Which strain along [110] under uniaxial stress gives Ca3SbN (Pm-3m) a density of 3.76 g/cm³? The tolerance is 0.01 g/cm³. Runs with PW91 in Quantum ESPRESSO 7.5 settle this. Only the settings -2, -1, 0, +1 and +2 % are available for runs.

At 0 % the result is 3.71 g/cm³.

It is known that stretching a crystal usually lowers its density. The value reached so far is too low. The next run therefore uses -1 %. Its result is 3.73 g/cm³.

Drawing a straight line through the last two results gives about -2.5 %. The closest setting available is -2 %. It yields 3.76 g/cm³.

This value counts as a match for the target of 3.76 g/cm³. The search ends here.